Finding the strain along [010] under uniaxial stress that gives Al4GaInP6 (C222) its wanted minimum direct gap

The task: find the strain along [010] under uniaxial stress that gives Al4GaInP6 (C222) a minimum direct gap of 2.793 eV, within 0.003 eV. We use GLLB-SC in GPAW. Before these calculations, the crystal structures were relaxed with PBEsol. The available runs use -1.5, -0.75, 0, +0.75 and +1.5 %, and nothing lies in between.

A first run at 0 % returns 2.755 eV.

We need a second point, because the value is too low and one run does not show the way. At -1.5 % we get 2.792 eV.

That is close enough to the target of 2.793 eV, and the search ends here.